This entry searches for the strain along [110] under uniaxial stress at which GaSb (I-4m2) has a volume per atom of 23.27 Å³, within 0.01 Å³. All runs use PET-MAD-S 1.6 in UPET 0.3.1. Runs are available only at -2.25, -1.5, -0.75 and 0 %.

The first run is at 0 %. It gives 23.44 Å³. The value is too high, and stretching a crystal usually gives it more volume. So −0.75 % comes next. It gives 23.35 Å³. By a straight line through the last two results, the target lies near −1.42 %. So the next run is at −1.5 %. It gives 23.27 Å³. That is close enough to 23.27 Å³. Search done after three runs.